**The formation energy across crystals of space group C2/m that contain carbon and the search for a target value**

The target is a formation energy of −0.3454 eV/atom, within 0.0700 eV/atom, among 13 crystals of space group C2/m that contain carbon. We evaluate the candidates singly with PET-OMat-S in UPET 0.3.1.

Previous calculations supply the mean nearest-neighbour distance for each candidate, listed here.

```
candidate	mean nearest-neighbour distance (Å)
Ta8Nb2C5	2.192
Ta5WC6	2.224
Hf2Ti3CN4	2.164
HfTi3C4	2.174
Zr4CN3	2.301
Ni2BC	1.778
ZnCd2C3N6	1.512
GeSiC2	1.797
Nb6C5N	2.210
TaV2CrC4	2.064
Zr7HfC8	2.345
CaC2	1.690
TiNb4CN4	2.148
```

Earlier results for crystals of space group C2/m that contain carbon show that those with a larger mean nearest-neighbour distance mostly have a lower formation energy. This guides the choice of candidates. Our first calculation, on CaC2, returns −0.0751 eV/atom. Since the value lies above the target, we choose a larger mean nearest-neighbour distance and calculate GeSiC2 (1.797 Å), which gives 0.7040 eV/atom. The rule of thumb fails for GeSiC2, whose result moves away from the target, showing that the mean nearest-neighbour distance does not settle everything. The search proceeds. Since the value lies above the target, we choose a larger mean nearest-neighbour distance and calculate Nb6C5N (2.210 Å), which gives −0.6088 eV/atom. A linear estimate from the last two results suggests a mean nearest-neighbour distance of about 2.127 Å. Among those left, TiNb4CN4 is closest with 2.148 Å. Its result is −1.0405 eV/atom. Contrary to the rule of thumb, TiNb4CN4 takes the value further from the target. The mean nearest-neighbour distance alone does not decide the outcome, and we continue. Since the value lies below the target, we choose a smaller mean nearest-neighbour distance and calculate TaV2CrC4 (2.064 Å), which gives −0.3238 eV/atom. This crystal meets −0.3454 eV/atom, and the search concludes.